**Finding a crystal with a wanted density of states near the Fermi level among films with (101) faces that contain platinum**

We are looking for a crystal among 11 films with (101) faces that contain platinum whose density of states near the Fermi level is 1.3 states/eV per atom, to within 0.1 states/eV per atom. Each candidate is calculated with PBEsol in VASP, one after the other.

Below are the values of mean nearest-neighbour distance for all candidates, as obtained in earlier calculations.

```
candidate       crystal structure                     film  mean nearest-neighbour distance (Å)
AuPd3Pt2(101)                   –  14 Å, Au at the surface                                2.735
PdPt(101)                       –  14 Å, Pt at the surface                                2.732
FePt(101)                  P4/mmm                    8.7 Å                                2.605
Fe3Ni5Pt2(101)                  –  10 Å, Pt at the surface                                2.463
AuPt(101)                  P4/mmm                    3.7 Å                                2.694
Al4CuPt(101)               P4/mmm                   13.4 Å                                2.484
Ni3Pt2Mo5(101)                  –  11 Å, Pt at the surface                                2.530
AlPt3(101)                 I4/mcm                    8.9 Å                                2.660
Pt2Si(101)                 I4/mmm                    9.8 Å                                2.394
CoPd3Pt2(101)                   –  14 Å, Co at the surface                                2.641
Pd3Pt2Ru(101)                   –  14 Å, Ru at the surface                                2.668
```

A useful guide comes from earlier results for films with (101) faces that contain platinum: where the mean nearest-neighbour distance is larger, the density of states near the Fermi level is mostly higher as well. The first candidate is FePt(101), and its density of states near the Fermi level comes out as 0.9 states/eV per atom. That is too low, so the next candidate should have a larger mean nearest-neighbour distance. We chose AuPt(101), whose mean nearest-neighbour distance is 2.694 Å, and it gives 1.4 states/eV per atom. With this value inside the tolerance, the search is complete and this crystal is the answer.